Target: density of ZrRe2 (P6_3/mmc) equal to 14.575 g/cm³, within 0.020 g/cm³. The share of Zr replaced by Ti needed is found from r2SCAN calculations in VASP 6.6.1. No settings other than 0, 25, 50, 75 and 100 % can be run.

The first run is made at 100 %. Result: 14.445 g/cm³. 50 % was chosen next, because the first run, made at one end of the range, had given a value that was too low and left settings on only one side. It gave 14.615 g/cm³.

The target lies between the results at 50 % and 100 %, so 75 % is taken next. It gives 14.529 g/cm³. The search ends without a match. 50 % and 75 % are adjacent settings whose results bracket the target of 14.575 g/cm³, yet both fall outside the tolerance. 50 % comes closest, at 14.615 g/cm³. Linear interpolation between them gives about 62 % for the target.